At what pressure is the density of GaAlAs2 (P3m1) equal to 4.84 g/cm³, within 0.02 g/cm³? We settle this with PBEsol+D3(BJ) calculations in VASP. Calculations can be done at 0, 2, 4 and 8 GPa and at no other settings.

Our first calculation is at 0 GPa, and it gives 4.62 g/cm³.

So far the result is too low. We know that pressure raises the density. That points us to 4 GPa, and this run gives 4.84 g/cm³. This is within the tolerance, and no further runs are needed.